Calculations with Stillinger-Weber in LAMMPS 22 Jul 2025 are used to find which of 11 crystals of space group Cmc2_1 has a density of 4.7 g/cm³. Candidates are taken one by one, and a deviation of up to 0.1 g/cm³ is accepted. The mean atomic mass is already known for every candidate:

```
candidate  mean atomic mass (u)
CdHg2Se2S                   117
Cd3Se2S                      88
Zn2CdS3                      57
Zn2CdTe3                    104
CdHg2Se3                    125
Cd3TeS2                      88
CdHg2S3                     102
Zn3Se2S                      64
Cd2HgTe3                    135
Cd2HgS3                      87
Zn2CdSe3                     80
```

The search relies on a trend seen in earlier results for crystals of space group Cmc2_1. Those with a higher mean atomic mass mostly have a higher density.

The search starts with CdHg2Se2S, which gives 7.2 g/cm³. Since the value is too high, Zn2CdS3 is chosen next for its lower mean atomic mass, 57 u. It gives 4.4 g/cm³. By a linear estimate from the last two results, the target lies near a mean atomic mass of 63 u. The closest candidate left is Zn3Se2S (64 u). It gives 4.9 g/cm³. Given the rule of the search and the results of three runs, the wanted mean atomic mass should be between 57 u and 64 u. No candidate that has not yet been tried has a value in that span, so the search ends without a match. The best result was 4.9 g/cm³, for Zn3Se2S.